Which of 12 crystals of two elements has a Fermi velocity of 9.85 ×10⁵ m/s, within 0.20 ×10⁵ m/s? We calculated the Fermi velocity for one candidate at a time with LDA in FLEUR. The geometries used here come from an earlier relaxation with PBE+D3(BJ). The mean atomic mass is already known for each candidate:

| candidate | mean atomic mass (u) |
|---|---|
| CuBi2 (I4/mmm) | 161 |
| PtSb2 (P-3m1) | 146 |
| SiTe2 (CdI2 type) | 94 |
| WAs2 (I4/mmm) | 111 |
| GaSe (NiAs type) | 74 |
| InSe (P6_3/mmc) | 97 |
| LaI2 (I4/mmm) | 131 |
| InAs (P4/nmm) | 95 |
| WGe2 (I4/mmm) | 110 |
| CuS (P4/nmm) | 48 |
| TaTe2 (R-3m) | 145 |
| NbO2 (CdI2 type) | 42 |

Earlier results for crystals of two elements suggest that the Fermi velocity is mostly higher where the mean atomic mass is higher, and the search uses this as a guide. The search starts with GaSe, giving 8.28 ×10⁵ m/s. The value is too low, so the next candidate, InAs, has a higher mean atomic mass (95 u). It yields 5.19 ×10⁵ m/s. The result for InAs moved away from the target, against the rule of thumb, so the mean atomic mass is not all that counts. The search continues. Since the value falls short, we chose PtSb2, with a higher mean atomic mass of 146 u, and obtained 9.98 ×10⁵ m/s. This meets the target of 9.85 ×10⁵ m/s, so it is the crystal in question.